This section asks one question. What biaxial strain in the (001) plane gives ZnSiN2 (Pna2_1) an effective hole mass of 1.197 mₑ, within 0.005 mₑ? Runs with TPSS in Quantum ESPRESSO settle it. All structures were first relaxed with r2SCAN. The calculations here used those structures. The available settings are -0.5, 0, +0.5 and +1 %. No others can be used.

The search begins at 0 %, with a result of 1.161 mₑ. The value is too low. A single run gives no direction, so we try +0.5 %. The result is 1.130 mₑ. The last two runs define a straight line. It meets the target near −0.58 %. The nearest setting we can use is −0.5 %, which gives 1.197 mₑ. The result lies within the tolerance. No further runs are needed.

The table shows the full set of runs in their original order.

```json
[
  {"strain (%)": 0, "hole mass (mₑ)": 1.161},
  {"strain (%)": 0.5, "hole mass (mₑ)": 1.130},
  {"strain (%)": -0.5, "hole mass (mₑ)": 1.197}
]
```